**Thickness of a film with (100) faces needed to reach a target band gap in Cs5Br4Cl (I4/m)**

We look for the thickness of a film with (100) faces at which the band gap of Cs5Br4Cl (I4/m) equals 4.50 eV, allowing a tolerance of 0.02 eV. The answer comes from calculations with PBE in SIESTA 5.4.2. Before these calculations, the structures had been relaxed with another method, PBEsol. The runs were limited to 5.6, 11.3, 16.9 and 22.6 Å, and any answer has to be chosen from among these settings.

Run one is made at 5.6 Å. It gives 4.80 eV.

The search began at one boundary of the settings, where the value proved too high. Moving to the only side left, it tries 11.3 Å and finds 4.49 eV.

That result is close enough to the target of 4.50 eV, and no further runs are needed.